Mean nearest-neighbour distance of CdHgS2 (P-4m2) versus biaxial strain in the (001) plane: search for a target value

The mean nearest-neighbour distance of CdHgS2 (P-4m2) should reach 2.562 Å, within 0.001 Å. The biaxial strain in the (001) plane needed for this is found by PBE calculations in GPAW. The available settings are limited to -2.25, -1.5, -0.75 and 0 %.

A first run at -0.75 % gives 2.569 Å. As the value is too high and stretching a crystal usually moves its atoms apart, the next run uses -1.5 %. The result is 2.565 Å. The last two runs, joined by a straight line, point to about -2.06 %. The nearest setting, -2.25 %, gives 2.562 Å. This satisfies the target within tolerance, and the search ends.